# Search among crystals that contain phosphorus for a set maximum zone-centre phonon frequency without LO shift

Which of 9 crystals that contain phosphorus has a maximum zone-centre phonon frequency without LO shift of 455.16 cm⁻¹, to within 20.00 cm⁻¹? Each candidate is calculated in turn with PET-OMAD-S in UPET. Earlier calculations give the following bulk modulus for the candidates:

| candidate | bulk modulus (GPa) |
|---|---|
| Al3In2As3P2 (R3m) | 66.5 |
| Al2Ga4As3P3 (P3m1) | 71.2 |
| Al2InSbP2 (P3m1) | 64.2 |
| In3As2P (Imm2) | 56.2 |
| VPO4 (I4_1/a) | 201.1 |
| Ga4SbAs2P (R3m) | 61.9 |
| K4BeP2 (R-3m) | 17.9 |
| AlIn3As3P (Pm) | 59.6 |
| AlGa4P5 (R3m) | 79.2 |

Earlier results for crystals that contain phosphorus show that those with a higher bulk modulus mostly have a higher maximum zone-centre phonon frequency without LO shift, which guides the choice of candidate.

1. The first candidate is Ga4SbAs2P, with a maximum zone-centre phonon frequency without LO shift of 347.67 cm⁻¹.
2. The value is below the target. The next candidate has a higher bulk modulus: AlGa4P5, at 79.2 GPa, which gives 442.95 cm⁻¹.

The search is complete after two runs, as this is the crystal sought.